This search looks for the biaxial strain in the (001) plane at which the minimum direct gap of GeO2 (rutile) hits 1.114 eV to within 0.010 eV, using PBE as implemented in VASP. The setup allows runs at -1.5, 0, +1.5 and +3 % and at nothing in between.

Starting point: 0 %, which gives 1.208 eV. Above target. To learn which way the value moves, we run at -1.5 % as well and obtain 1.334 eV. From the last two runs, a straight line predicts the target at roughly +1.1 %. The nearest setting on offer is +1.5 %. It yields 1.119 eV. The result lies within the tolerance, and we stop the search at this point.